Which of 12 crystals that contain silicon had a band gap of 1.099 eV, within 0.200 eV? To find out, we calculated the band gap of one candidate at a time, using PBEsol in FLEUR. As a first step, done beforehand, the crystal structures had been relaxed with HSE06. The table below lists the mean atomic mass of each candidate, which was already known before the search.

\begin{tabular}{lr}
\hline
candidate & mean atomic mass (u) \\
\hline
SrSiO3 (cubic perovskite) & 32.7 \\
SiGe (zinc blende) & 50.4 \\
RuSi (P2\_13) & 64.6 \\
SiO2 (I4\_1/amd) & 20.0 \\
Cd2SiSnP4 (I-4) & 61.9 \\
Ca3SiO (Pm-3m) & 32.9 \\
HfZn2SiO6 (R3) & 43.3 \\
SiO2 (P4\_12\_12) & 20.0 \\
SiC (wurtzite) & 20.0 \\
ZrSiO4 (I4\_1/amd) & 30.6 \\
Nb2Co2SiGe (P-4m2) & 67.4 \\
ZnGa2SiAs4 (I-42m) & 66.6 \\
\hline
\end{tabular}

Among crystals that contain silicon, a higher mean atomic mass had mostly gone together with a smaller band gap in earlier results. This pattern helped us decide which candidate to try.

1. We began with SiC and obtained a band gap of 2.124 eV.
2. We were above the target. Following the rule of thumb, we tried ZrSiO4, whose mean atomic mass of 30.6 u is higher. The result was 4.663 eV.
3. The calculation for ZrSiO4 moved away from the target. This went against the rule of thumb, so the mean atomic mass did not tell the whole story. The search continued. Since the value was too high, the next candidate needed a higher mean atomic mass. We took Cd2SiSnP4 (61.9 u), which gave 1.099 eV.

That was close enough, and we had found the crystal we were after.